Using PBEsol in the unnamed plane-wave code, I searched for the share of S replaced by Te that gives In2S3 (Imm2) a mean nearest-neighbour distance of 2.550 Å, within 0.010 Å. Runs were possible only at 0, 33.3, 50, 83.3 and 100 %, so the answer is limited to these settings.

My first run is at 83.3 % and yields 2.674 Å. Too high so far. Since a single run does not fix the direction, I run at 100 % as well and get 2.773 Å. Drawing a straight line through the last two results, I expect the target at about 62 %. At 50 %, the nearest setting, I get 2.543 Å. With this, the search is done. The result is within the tolerance, and it took three runs.